## Search over biaxial strain in the (0001) plane for a target mean nearest-neighbour distance in YCr2BiO6 (R3)

This report covers a search for the biaxial strain in the (0001) plane that gives YCr2BiO6 (R3) a mean nearest-neighbour distance of 2.1210 Å within 0.0010 Å, based on MACE-MPA-0 calculations in MACE. Only 0, +1.2, +2.4 and +3.6 % are available as settings for the runs.

The initial calculation is made at 0 % and returns 2.1075 Å. The result so far is too low, and stretching a crystal usually moves its atoms apart. On that basis the search continues with +2.4 %, which returns 2.1174 Å. By a linear estimate the target lies at about +3.3 %. The nearest setting, +3.6 %, is run next and gives 2.1237 Å. No available setting meets the target. Settings +2.4 % and +3.6 % are adjacent and bracket 2.1210 Å, yet both miss it by more than the tolerance. Closest result: +3.6 %, with 2.1237 Å. A straight line between the two results crosses the target near +3.1 %.